The aim is to set the share of Te replaced by P so that LaTe (rock salt) reaches a longitudinal speed of sound of 4.8 km/s, to within 0.1 km/s. Calculations with PBEsol in VASP are used for this. Bear in mind that the runs are limited to 25, 50, 75 and 100 %.

Run one, at 50 %, returns 4.5 km/s.

This falls short of the target. One result alone does not show the direction, so the next run is at 100 %. It returns 5.1 km/s.

A straight line through the last two runs reaches the target at about 75 %. The nearest setting available is 75 %. It gives 4.8 km/s.

The target is met, so the search finishes.